**Locating the strain along [010] under uniaxial stress at which InAgBi (Imm2) attains a required volume per atom**

This section describes a search for the strain along [010] under uniaxial stress at which the calculated volume per atom of InAgBi (Imm2) equals 24.43 Å³ within 0.01 Å³. All runs used WC as implemented in SIESTA 5.4.2. Runs are available at -2, -1, 0, +1 and +2 % and at no other settings.

We began at 0 %, which yields 24.37 Å³. The current value is too low. As stretching a crystal usually gives it more volume, the appropriate next setting is +2 %, and this yields 24.47 Å³. A linear estimate based on the last two points places the target near +1.2 %. We therefore ran at +1 %, the closest setting available, and obtained 24.43 Å³. As this falls within the tolerance, the search stops, having taken three runs in total.

A full record of the runs, in the order in which they were made, is given below.

\begin{tabular}{lr}
\hline
strain (\%) & volume per atom (Å³) \\
\hline
0 & 24.37 \\
2 & 24.47 \\
1 & 24.43 \\
\hline
\end{tabular}